Let's find, for Cd3Te2Se (Imm2), the biaxial strain in the (010) plane at which the mean nearest-neighbour distance is 2.7333 Å, allowing 0.0010 Å either way. The calculations are done with PET-MAD-S 1.6 in UPET. Our options for the calculation are -1.5, -0.75, 0, +0.75 and +1.5 %. Any answer has to be one of these.

We start at 0 % and get 2.7245 Å. Here is the reasoning. The value is too low, and stretching a crystal usually moves its atoms apart. Following that, we pick +1.5 % and get 2.7404 Å. A straight line through the last two runs hits the target at about +0.83 %. The nearest available setting is +0.75 %, and there we get 2.7329 Å. So we are within the tolerance of the target and can stop here.